The target is an electron affinity of 4.604 eV, within 0.100 eV. The candidates are 11 films that contain gallium. Each is calculated in turn with optB88-vdW in SIESTA 5.4.2. The crystal structures were relaxed beforehand with PBE.

From earlier calculations we have the following band gaps.

<table>
<tr><th>candidate</th><th>crystal structure</th><th>film</th><th>band gap (eV)</th></tr>
<tr><td>LiGaSe2(11-20)</td><td>R3m</td><td>10.1 Å</td><td>1.00</td></tr>
<tr><td>AlGa2As3(010)</td><td>Imm2</td><td>18.3 Å</td><td>1.04</td></tr>
<tr><td>BaLaGaO4(100)</td><td>I4mm</td><td>4.0 Å</td><td>2.64</td></tr>
<tr><td>GaN(10-10)</td><td>wurtzite</td><td>5.6 Å</td><td>1.80</td></tr>
<tr><td>LiGaS2(110)</td><td>I-42d</td><td>6.0 Å</td><td>2.70</td></tr>
<tr><td>ScAlGaN3(010)</td><td>Imm2</td><td>4.4 Å</td><td>1.92</td></tr>
<tr><td>GaInAs2(11-20)</td><td>P3m1</td><td>4.2 Å</td><td>1.78</td></tr>
<tr><td>NaGaSe2(101)</td><td>I4/mcm</td><td>4.9 Å</td><td>2.13</td></tr>
<tr><td>Al2GaP3(010)</td><td>Cc</td><td>5.8 Å</td><td>0.46</td></tr>
<tr><td>Al2Ga3P5(11-20)</td><td>R3m</td><td>5.8 Å</td><td>0.59</td></tr>
<tr><td>AlGaInP3(010)</td><td>Imm2</td><td>4.0 Å</td><td>1.72</td></tr>
</table>

Earlier results for films that contain gallium show a pattern. Those with a larger band gap mostly have a smaller electron affinity. This guides the choice. The search begins with LiGaS2(110). It gives 3.510 eV. Too low. The next candidate needs a smaller band gap. We take ScAlGaN3(010), at 1.92 eV. The result is 2.650 eV. ScAlGaN3(010) did not behave as expected. Its value moved away from the target. The band gap alone does not decide the result. We continue. With the value too low, the next choice is Al2Ga3P5(11-20), whose band gap of 0.59 eV is smaller. The calculation gives 5.030 eV. A straight line through the last two results puts the target at a band gap of about 0.83 eV. Among those left, LiGaSe2(11-20) comes nearest, at 1.00 eV. It gives 4.654 eV. This matches the target of 4.604 eV. The crystal sought is found after four runs.